### Searching crystals of space group Cm for a chosen Debye temperature

The goal is a Debye temperature of 431.43 K, with a tolerance of 20.00 K, among 13 crystals of space group Cm. We work through them one by one with PET-OMAD-S calculations in UPET.

Here's the mean atomic mass of each candidate, known before we start.

| candidate | mean atomic mass (u) |
|---|---|
| MgAl4GeN6 | 24.1 |
| Mg3ZnO4 | 25.3 |
| Al6As5P | 47.3 |
| Si8Ge3C | 37.9 |
| Ti3Mo3C5 | 44.7 |
| AlGaIn4Sb2P4 | 77.0 |
| MgCd7Te5Se3 | 105.4 |
| Cd4Te3Se | 113.9 |
| In7Sb4As3 | 108.3 |
| ScSbTe2S | 90.8 |
| Sc3AlGaIn3N8 | 43.0 |
| YScAl4N6 | 27.2 |
| Cd2TeS | 96.1 |

Earlier results for crystals of space group Cm show that those with a higher mean atomic mass mostly have a lower Debye temperature. That gives us a way to choose the next candidate. For the first run we take Mg3ZnO4 and get 501.13 K. The value is above the target, so we move to Si8Ge3C, with its higher mean atomic mass of 37.9 u. It gives 436.95 K. This result falls within the tolerance, which makes this crystal the one being looked for.